### Looking through films that contain zinc for a given ionisation energy

The goal is an ionisation energy of 6.2 eV, within 0.1 eV, found among 12 films that contain zinc. The ionisation energy of each candidate is calculated in turn with r2SCAN in VASP 6.6.1. Before the calculations, each structure was relaxed with PBE.

We have the band gap for all candidates from earlier calculations. They are listed here.

```json
[
  {"candidate": "Zn4S3O(10-10)", "crystal structure": "–", "film": "13 Å, O at the surface", "band gap (eV)": 2.10},
  {"candidate": "MgZn4S5(11-20)", "crystal structure": "–", "film": "8 Å, S at the surface", "band gap (eV)": 3.17},
  {"candidate": "ZnCdTe2(11-20)", "crystal structure": "R3m", "film": "9.0 Å", "band gap (eV)": 1.94},
  {"candidate": "Zn4SeS3(10-10)", "crystal structure": "–", "film": "13 Å, Se at the surface", "band gap (eV)": 2.19},
  {"candidate": "Mg4ZnS5(100)", "crystal structure": "C2/m", "film": "21.2 Å", "band gap (eV)": 1.73},
  {"candidate": "Zn4CdSe5(11-20)", "crystal structure": "R3m", "film": "8.2 Å", "band gap (eV)": 2.13},
  {"candidate": "Mg2Zn8Te5S5(11-20)", "crystal structure": "–", "film": "8 Å, Te at the surface", "band gap (eV)": 2.77},
  {"candidate": "Zn2SeS(11-20)", "crystal structure": "R3m", "film": "7.9 Å", "band gap (eV)": 2.60},
  {"candidate": "MgZnSeS(11-20)", "crystal structure": "P3m1", "film": "8.1 Å", "band gap (eV)": 3.13},
  {"candidate": "ZnSnO3(100)", "crystal structure": "C2/m", "film": "12.6 Å", "band gap (eV)": 1.14},
  {"candidate": "ZnCd2SeS2(11-20)", "crystal structure": "P3m1", "film": "8.3 Å", "band gap (eV)": 2.10},
  {"candidate": "ZnWO4(001)", "crystal structure": "P2/c", "film": "10.0 Å", "band gap (eV)": 3.51}
]
```

Among films that contain zinc, a larger band gap has mostly gone with a higher ionisation energy in earlier results. That guides the choice here.

1. Candidate one is ZnWO4(001), which gives 8.1 eV.
2. That is above the target. A crystal with a smaller band gap should help, so Mg4ZnS5(100) (1.73 eV) is next, giving 5.2 eV.
3. By a linear estimate, the target needs a band gap of about 2.34 eV. Among the remaining crystals, Zn4SeS3(10-10) is closest at 2.19 eV. Its result is 5.8 eV.
4. Drawing a straight line through the last two results, the target should lie near a band gap of 2.50 eV. The closest remaining candidate is Zn2SeS(11-20) (2.60 eV), which gave 6.2 eV.

This is the one. No further candidates are needed.